Looking through crystals that contain germanium for a given minimum direct gap

I am looking for a crystal among 10 crystals that contain germanium whose minimum direct gap is 1.04 eV, within 0.09 eV. Each candidate is calculated in turn with vdW-DF-cx in SIESTA. Each candidate's mean atomic mass is already available and appears in the table below.

| candidate | mean atomic mass (u) |
|---|---|
| Si7Ge (P-4m2) | 33.7 |
| MgGeO2 (Cmc2_1) | 32.2 |
| MgAl2GeN4 (I-4) | 25.9 |
| GeBi2Sb2I2 (R-3m) | 141.1 |
| NbRhGe (half-Heusler) | 89.5 |
| SiGeO4 (Cmmm) | 27.5 |
| ZrGeO4 (P-4m2) | 38.0 |
| GeSe2 (Ibam) | 76.9 |
| GeO2 (P4_32_12) | 34.9 |
| GeS2 (P4_2/nmc) | 45.6 |

The choice is guided by earlier results for crystals that contain germanium. In these, crystals with a higher mean atomic mass mostly have a smaller minimum direct gap.

GeSe2 is calculated first and gives 0.76 eV. The result is below the target. I turn to a crystal with a lower mean atomic mass, GeS2 (45.6 u), which gives 1.00 eV. This is the crystal that was looked for, so the search ends here.